### On the pressure needed for a given volume per atom in AlN (wurtzite)

To find the pressure that brings the volume per atom of AlN (wurtzite) to 9.85 Å³ within 0.04 Å³, runs with PET-OMAD-S+D3(BJ) in UPET are made at several settings. Runs could be performed at 0, 5, 10 and 20 GPa and at no other settings.

To begin with, a run at 0 GPa gives 10.28 Å³.

The value so far was too high. Since pressure lowers the volume per atom, the next run moved to 10 GPa, which gave 9.83 Å³.

That result is within the tolerance, and no further runs were needed.

Interpolating between the runs places the exact value of 9.85 Å³ at about 9.56 GPa.